# Finding the biaxial strain in the (0001) plane that gives AlGa2As3 (P3m1) a set volume per atom

Task: find the biaxial strain in the (0001) plane at which the volume per atom of AlGa2As3 (P3m1) reaches 22.6 Å³ within 0.1 Å³, using PET-OMAD-S+D3(BJ) calculations in UPET 0.3.1. Runs can be made at -1.5, 0, +1.5 and +3 % only.

At −1.5 %: 21.6 Å³.

Because stretching a crystal usually gives it more volume, a value that is too low calls for 0 %. Result: 22.1 Å³.

Drawing a straight line through the last two results gives roughly +1.5 %. The closest setting, +1.5 %, yields 22.6 Å³.

The target of 22.6 Å³ is met within the tolerance, and the search stops here.

The table below gathers these runs in sequence.

| strain (%) | volume per atom (Å³) |
|---|---|
| −1.5 | 21.6 |
| 0 | 22.1 |
| 1.5 | 22.6 |